The target is a minimum direct gap of 1.129 eV, with a tolerance of 0.200 eV, and the candidates are 11 crystals of space group P3m1. Their minimum direct gap is calculated individually with PBEsol in VASP. Values of the formation energy are available for every candidate from prior calculations. They are given in the table.

| candidate | formation energy (eV/atom) |
|---|---|
| Cd3HgTe4 | -0.313 |
| Mg3Hg3Te5Se | -0.508 |
| GePb2Te3 | -0.257 |
| Sc6AlGaN8 | -1.634 |
| Al2Ga6As7P | -0.341 |
| Be3HgSeS3 | -0.691 |
| CsTiTlF6 | -3.021 |
| CsTiTlCl6 | -1.638 |
| Si3CO8 | -2.276 |
| Zn3TeSe2 | -0.547 |
| CsTiTlBr6 | -1.416 |

Among crystals of space group P3m1, a higher formation energy has mostly gone with a smaller minimum direct gap in earlier results, and the choice is made accordingly.

The search begins with Al2Ga6As7P. Its minimum direct gap is 0.623 eV. The value lies below the target. Choosing a lower formation energy, the next candidate is Be3HgSeS3 at -0.691 eV/atom, giving 1.139 eV. This crystal is therefore the one sought, and the search ends.